## Target density for Sr2HfRuO6 (C2/m): a search over the biaxial strain in the (001) plane

This section describes how I searched for the biaxial strain in the (001) plane at which the density of Sr2HfRuO6 (C2/m) equals 7.044 g/cm³ within 0.010 g/cm³, with calculations at the MACE-MPA-0 level in MACE 0.3.16. Only -2, -1, 0, +1 and +2 % can be used as settings.

I started at 0 %, which gives 6.893 g/cm³. I found the value to be too low. As stretching a crystal usually lowers its density, the next setting to try was -2 %, and it gave 7.040 g/cm³. This falls within the tolerance, which ends the search after two runs.